Aim of these runs: find the pressure at which the lattice parameter a of Ba2MgIrO6 (Fm-3m) comes to 7.8368 Å within 0.0200 Å. Method: PET-OMat-S, program: UPET 0.3.1. My calculations are restricted to 0, 5, 10 and 20 GPa, so the answer has to come from those runs.

The first setting I try is 5 GPa. Result: 8.0700 Å. The value so far is too high. Since pressure usually shortens the lattice parameters, I moved to 10 GPa, which gives 7.9821 Å. Drawing a straight line through the last two results, I expect the target near 18.3 GPa. I run the closest setting, 20 GPa, and get 7.8405 Å. The result matches the target of 7.8368 Å closely enough, so I end the search.